The task is to find, among 9 crystals that contain sulfur, a crystal with a density of 7.24 g/cm³, give or take 0.10 g/cm³. We compute the candidates one by one with rev-vdW-DF2 in VASP 6.6.1. The table lists the known mean atomic mass of every candidate.

| candidate | structure | mean atomic mass (u) |
|---|---|---|
| Ti2W2Te7S | Cm | 116 |
| MgTiS3 | P4mm | 34 |
| HfSnTe2S2 | P2/m | 103 |
| TaW3S8 | Pmm2 | 82 |
| WMoS6 | P4cc | 59 |
| PtGe2Se2S4 | P-3m1 | 70 |
| BePbSeS | P-6m2 | 82 |
| Pt4Te6SeS | Pm | 138 |
| InGe2SbS5 | R3m | 60 |

In crystals that contain sulfur, a higher density mostly goes with a higher mean atomic mass, according to earlier results. This guides the search.

We start with WMoS6, which gives 4.09 g/cm³. Below target. Ti2W2Te7S has a higher mean atomic mass, 116 u, and gives 7.59 g/cm³. From the last two results, a straight line gives about 110 u for the mean atomic mass. We take HfSnTe2S2 (103 u) and get 6.27 g/cm³. No crystal was found. The wanted mean atomic mass should fall between 103 u and 116 u, going by the results and the rule behind the search. None of the remaining candidates falls there. Ti2W2Te7S came closest, with 7.59 g/cm³. The target was 7.24 g/cm³.